### Going through single layers to match an ionisation energy

We're looking through 9 single layers for an ionisation energy of 7.887 eV, with a tolerance of 0.040 eV. The ionisation energy of each candidate is calculated with PBEsol in GPAW as we go. One thing to keep in mind is that the structures were relaxed beforehand with a different method, r2SCAN+D3(BJ).

So we start from what earlier calculations give for the band gap of each candidate:

```
candidate	band gap (eV)
ZrPtSn2Se8	0.3
BiSbTeSe2	0.8
Pt2SnSe4S2	1.7
HfS3	1.0
Hf2SnS6	1.0
MoSe2	1.5
Hf3SeS5	1.1
InS	1.8
CdMoTeO6	3.1
```

Here is what guides the choice: among single layers, a larger band gap mostly goes with a higher ionisation energy, going by earlier results.

1. The first candidate is MoSe2, and it gives 5.404 eV.
2. This undershoots. The search turns to CdMoTeO6, whose band gap is larger at 3.1 eV. The result is 7.910 eV.

Here we have it: this crystal is the one we wanted.